At what strain along [0001] under uniaxial stress does the density of HfRhGe (P-62m) come to 11.812 g/cm³? A result within 0.007 g/cm³ is accepted, and each run is made with MACE-MPA-0 in MACE. The settings at which a calculation may be performed are restricted to -2, -1, 0, +1 and +2 %.

The first run, at 0 %, gives 11.781 g/cm³. It is known that stretching a crystal usually lowers its density. With the current value too low, the setting is therefore moved to -2 %, and 11.844 g/cm³ is obtained. A straight-line estimate from the last two runs gives approximately -1.0 %. The nearest possible setting, -1 %, is taken, and a value of 11.814 g/cm³ results. This value is accepted, as it lies within the tolerance of the target.